The question addressed here is at which biaxial strain in the (111) plane the strain normal to the plane of Zn4WO7 (F-43m) reaches 2.1 %, within 0.2 %, and calculations with GPAW 26.7.0 at the LDA level are used to answer it. Because runs can be performed only at -2, -1, +1 and +2 %, the discussion that follows is confined to these settings.

Starting at +1 %, one obtains -1.0 %. The result so far was too low, and since a crystal that is stretched in a plane usually gets thinner across it, the next run used -1 %, which gave 1.1 %.

Linear estimation from the two most recent results places the target near -2.0 %. The closest setting on offer is -2 %, where the result is 2.2 %. Since this meets the target of 2.1 % within the tolerance, the search ended here, having required three runs in all.